## Screening crystals of three elements by density

The target is a density of 3.5 g/cm³, within 0.2 g/cm³, and the candidates are 12 crystals of three elements. Calculations with PBE in GPAW are run for one of them at a time. The following table shows the mean atomic mass, which is known for every candidate.

| candidate | structure | mean atomic mass (u) |
|---|---|---|
| BaHCl | P4/nmm | 58 |
| K2PtH6 | Fm-3m | 31 |
| LaLuO3 | P3m1 | 72 |
| NbNi2Ge | Pmmn | 71 |
| FeBC | P-6m2 | 26 |
| InH2F | P4/mmm | 34 |
| HfTa5N6 | P-6m2 | 97 |
| GaW4Te8 | F-43m | 140 |
| GaInAs2 | P-4m2 | 84 |
| Ti8Si7Ge | P2/m | 41 |
| TiNi2Ge | Pmmn | 59 |
| CuSbS2 | R-3m | 62 |

For crystals of three elements, earlier results suggest that where the mean atomic mass is higher, the density is mostly higher as well. That points us toward the next candidate.

For BaHCl, the first candidate, the density is 4.0 g/cm³.

That is too high, so we turn to a crystal with a lower mean atomic mass: Ti8Si7Ge, whose mean atomic mass is 41 u. It gives 4.6 g/cm³.

With Ti8Si7Ge, the value went the wrong way despite the rule of thumb. Evidently the mean atomic mass is not the only factor, and the search goes on. We are above the target, so we move to a lower mean atomic mass and take K2PtH6 (31 u). The result is 3.4 g/cm³.

This crystal satisfies the requirement, and we can stop after three runs.